The question addressed here is which of 8 crystals of three elements reaches an effective hole mass of 0.160 mₑ, allowing a deviation of 0.020 mₑ. Candidates were calculated singly with PBE in VASP. Earlier calculations provide the band gap for every candidate, as given in the following table.

```
candidate         band gap (eV)
HfGeTe4 (Cmc2_1)            0.4
NaLiSi2 (C2/c)              0.5
Sr2ZrO4 (Pbam)              3.5
TlAu3O2 (P-3m1)             0.7
Si3SnC4 (R3m)               0.6
ScAlBr6 (R-3)               2.1
Al4Sb3As (Amm2)             0.4
SrSnO3 (P4/mbm)             1.4
```

In earlier results for crystals of three elements, crystals with a larger band gap have mostly shown a larger effective hole mass. This observation is used to choose among the candidates.

1. For Si3SnC4, the first candidate, the calculated effective hole mass is 0.556 mₑ.
2. The value lies above the target. Al4Sb3As, whose band gap is smaller at 0.4 eV, is therefore calculated next and gives 0.160 mₑ.

The result falls within the tolerance, so this crystal is the one that was looked for, and the search ends after two runs.